The goal is the pressure at which Sr2ZnWO6 (Fm-3m) has a volume per atom of 12.33 Å³, to within 0.03 Å³. Each run uses PBE in VASP. Runs are possible only at 0, 2, 4 and 8 GPa.

At 0 GPa, the result is 13.00 Å³. So far the result is too high. We know that pressure lowers the volume per atom. That points to 2 GPa, which gives 12.82 Å³. A straight line through the last two runs reaches the target near 7.4 GPa. The nearest available setting is 8 GPa, which gives 12.35 Å³. This is within the tolerance. The search ends.